### A search of crystals that contain tantalum for a given density

The task is to find a crystal with a density of 13.243 g/cm³, within 0.200 g/cm³, among 11 crystals that contain tantalum. The density of each candidate is computed separately with MACE-MPA-0 in MACE. The candidates and their known mean atomic masses:

| candidate | structure | mean atomic mass (u) |
|---|---|---|
| TaNbC2 | P-6 | 74.5 |
| Ta2Nb | CdI2 type | 151.6 |
| Ta5SiC6 | P31m | 83.7 |
| Ta2Mo3 | C2/m | 129.9 |
| TaAl3Cu2 | P4mm | 64.8 |
| TaC | P6_3/mmc | 96.5 |
| Ba3Zr2TaO9 | P4/mmm | 61.3 |
| TaNb4N5 | R-3m | 62.3 |
| TaBO4 | I4_1/amd | 42.6 |
| TaMo3Si4Ge4 | I4mm | 72.6 |
| ScTaAl2O7 | Cmmm | 35.6 |

Earlier results for crystals that contain tantalum show that those with a higher mean atomic mass mostly have a higher density. This guides the choice of the next candidate.

For TaC, the first candidate, the calculation gives 12.207 g/cm³. The result falls short of the target. We therefore choose Ta2Mo3, whose mean atomic mass is higher (129.9 u), and obtain 12.931 g/cm³. A linear estimate based on the last two runs points to a mean atomic mass of about 144.3 u. Ta2Nb, at 151.6 u, is the nearest remaining choice and gives 13.366 g/cm³. The result meets the target of 13.243 g/cm³, so this is the crystal that was looked for.